I search for the pressure that gives La2LuAl3O9 (Cmmm) a lattice parameter a of 5.292 Å (tolerance 0.003 Å), calculating with PBE in VASP. I can only run the calculations at 0, 2.5, 5 and 7.5 GPa.

Run 1, at 0 GPa, gives 5.334 Å.

Pressure usually shortens the lattice parameters. With the current value too high, that points me to 2.5 GPa, and the run there gives 5.312 Å.

Drawing a straight line through the last two results, I expect the target near 4.8 GPa. I run the closest setting, 5 GPa, and get 5.291 Å.

That is within the tolerance, so I stop here after three runs.